The study searches 14 crystals that contain indium for one with a shear modulus of 17.2 GPa, within 0.6 GPa. We compute the shear modulus for one candidate after another, using GFN1-xTB in tblite. Previous calculations supply the volume per atom for each candidate, listed here.

| candidate | volume per atom (Å³) |
|---|---|
| ScGa3In4N8 (Pm) | 13.729 |
| GaInAs2 (P3m1) | 25.218 |
| Ga4In2As3P3 (Cm) | 23.762 |
| In5As3P2 (R3m) | 27.402 |
| Ga4InAs5 (I-4) | 24.214 |
| Al4GaInAs4P2 (Pmm2) | 22.382 |
| Al5InP6 (P31m) | 22.287 |
| Al2GaIn2P5 (C2) | 23.291 |
| Al2Ga3InP6 (Pm) | 22.536 |
| Al5InP6 (P3m1) | 22.336 |
| In4AsP3 (P3m1) | 26.956 |
| Al4Ga3InAs2P6 (Cm) | 22.356 |
| In6P5N (P31m) | 24.937 |
| AlGa4InAs3P3 (P1) | 23.110 |

The choice follows a trend in earlier results for crystals that contain indium: a larger volume per atom usually comes with a lower shear modulus.

ScGa3In4N8 comes first and gives 30.2 GPa.

Since the value lies above the target, we choose a larger volume per atom and calculate Al5InP6 (P31m) (22.287 Å³), which gives 33.4 GPa.

The result for Al5InP6 (P31m) moves away from the target, against the rule of thumb, so the volume per atom is not all that counts. The search goes on. Since the value lies above the target, we choose a larger volume per atom and calculate In5As3P2 (27.402 Å³), which gives 17.7 GPa.

It is the crystal the search is after, so no further candidate is checked.